Dependence of the density of HfTiPb2O6 (I4mm) on the biaxial strain in the (100) plane

The question here is which biaxial strain in the (100) plane gives HfTiPb2O6 (I4mm) a density of 8.965 g/cm³, within 0.020 g/cm³. It is answered by a series of r2SCAN calculations in VASP. Calculations are available only at the settings -2, -1, 0, +1 and +2 %.

A first calculation at 0 % gives a value of 9.219 g/cm³. The value so far is too high. Since stretching a crystal usually lowers its density, the next run used +2 %, which gave 8.975 g/cm³. This meets the target of 8.965 g/cm³ within the tolerance, and the search concludes after two runs.